Runs with optB86b-vdW in VASP 6.6.1 are used to locate the share of Mo replaced by Cr at which the density of states near the Fermi level of WMoN2 (R3) equals 0.67 states/eV per atom, within 0.01 states/eV per atom. The crystal structures were relaxed beforehand with PBEsol. Settings that can be run are limited to 0, 33.3, 66.7 and 100 %.

Initial setting 33.3 %. Result: 0.54 states/eV per atom. Below target. To find the direction, a second run at 0 %: 0.45 states/eV per atom. A linear estimate gives about 81 %. Run at 66.7 %, nearest possible: 0.62 states/eV per atom. The last two runs, joined by a straight line, put the target near 86 %. At 100 %, the nearest setting, the result is 0.68 states/eV per atom. The target was 0.67 states/eV per atom, and this result is within tolerance. Done.